### Finding a suitable basal-plane phonon-limited resistivity at 300 K among crystals of space group I4/mmm

Among 13 crystals of space group I4/mmm, the aim was to find one with a basal-plane phonon-limited resistivity at 300 K of 22 μΩ cm, within 1 μΩ cm. Each candidate was calculated separately with PBEsol in the unnamed plane-wave code. For each candidate, the Drude plasma energy was known from earlier calculations. The values were as follows.

```
candidate  Drude plasma energy (eV)
HfH2                           4.05
LaAl4                          5.13
NbGa3                          2.30
Ta3Mo2                         7.27
ZrCu2Si2                       3.11
HfAu2                          2.92
TaSi2                          5.67
NbRe2                          8.03
WSi2                           2.77
YRu2Si2                        4.71
AgPt3                          5.28
Ti3Ru2                         3.95
Ag3Pt                          6.55
```

The choice was guided by earlier results for crystals of space group I4/mmm, in which a higher Drude plasma energy was mostly found together with a lower basal-plane phonon-limited resistivity at 300 K.

I started with NbRe2, which gave 14 μΩ cm. To bring the value up, a candidate with a lower Drude plasma energy was needed. The choice was Ta3Mo2, at 7.27 eV, and its result was 7 μΩ cm. For Ta3Mo2, the result went the wrong way, against the rule of thumb. The Drude plasma energy was therefore not the whole story, and the search continued. Because the result was too low, the search turned to a lower Drude plasma energy. LaAl4, with a Drude plasma energy of 5.13 eV, gave 22 μΩ cm. This matched the target of 22 μΩ cm, and the search was stopped.